We seek the biaxial strain in the (001) plane that brings the strain normal to the plane of Hf2Pd (I4/mmm) to -0.6 %. The tolerance is 0.1 %. Calculations use r2SCAN in the unnamed code. Calculations are available only at -1, -0.5, +0.5 and +1 %.

We start at -1 %. This gives 1.5 %. Because a crystal that is stretched in a plane usually gets thinner across it, a result that is too high points to +0.5 %. That setting gives -0.6 %. This is within the tolerance of the target, so the search stops.